### Which biaxial strain in the (001) plane puts the minimum direct gap of SrTiO3 (cubic perovskite) where I want it

Goal: a minimum direct gap of 3.39 eV for SrTiO3 (cubic perovskite), within 0.01 eV, by tuning the biaxial strain in the (001) plane. Calculations: G0W0@PBE in ABINIT. Before these runs, the structures were relaxed with PBEsol. For this, I am restricted to runs at 0, +1.5, +3 and +4.5 %.

First setting tried: 0 %. Result: 3.67 eV. My starting point was already at the end of the range, and the result there was too high. That leaves only one direction to go, so the next run was +3 %, which gave 3.49 eV. A straight line through the last two runs reaches the target at about +4.7 %. The nearest setting available is +4.5 %, which gives 3.39 eV. That meets the target: +4.5 % gives 3.39 eV, after three runs in total.

For the record, these are all the runs in the order they were made.

| strain (%) | minimum direct gap (eV) |
|---|---|
| 0 | 3.67 |
| 3 | 3.49 |
| 4.5 | 3.39 |